**Search over thickness of a film with (11-20) faces for a chosen surface energy of HgSnCO (R3m)**

For HgSnCO (R3m), the thickness of a film with (11-20) faces is sought at which the surface energy comes to 0.90 J/m² (within 0.01 J/m²). Calculations with PBE in the unnamed plane-wave code were used for this. Only a fixed set of settings can be used for the runs, namely 3.6, 7.2, 10.9 and 14.5 Å.

Starting at 10.9 Å, the result is 0.93 J/m².

Because the value lies above the target and the direction is unknown after one run, a run at 7.2 Å followed. It gives 0.90 J/m².

With this, the tolerance is satisfied and the search was stopped.